Exercise: which of 10 crystals that contain magnesium has a volume per atom of 9.8 Å³, within 0.2 Å³? The volume per atom is calculated one candidate at a time with BLYP in VASP 6.6.1.

Known values of the mean atomic mass for the candidates are as follows.

\begin{tabular}{lrr}
\hline
candidate & structure & mean atomic mass (u) \\
\hline
MgB2 & P6/mmm & 15 \\
Mg3ZnCd2O6 & Pm & 38 \\
MgCdO2 & Pm & 42 \\
BaSrMgWO6 & F-43m & 53 \\
Mg3BeTe4 & P-43m & 74 \\
Ba2MgWO6 & Fm-3m & 58 \\
Mg3Zn2CdO6 & Pm & 34 \\
MgSnN2 & P3m1 & 43 \\
MgZnO2 & Pm & 30 \\
MgO & R-3m & 20 \\
\hline
\end{tabular}

For crystals that contain magnesium, earlier results indicate that the volume per atom is mostly larger where the mean atomic mass is higher. The choice of candidates follows this trend.

A first calculation, for BaSrMgWO6, yields a volume per atom of 13.7 Å³.

The result exceeds the target. We therefore choose MgCdO2, whose mean atomic mass is lower (42 u), and obtain 14.9 Å³.

MgCdO2 does not follow the expected trend, and its result lies further from the target. Factors other than the mean atomic mass play a part. We continue. We are too high. A crystal with a lower mean atomic mass should help. MgZnO2 has 30 u and gives 12.6 Å³.

Drawing a straight line through the last two points gives a target mean atomic mass of about 15 u. The candidate closest to this is MgB2, with 15 u. It yields 9.7 Å³.

The condition is satisfied, and the search is complete after four runs.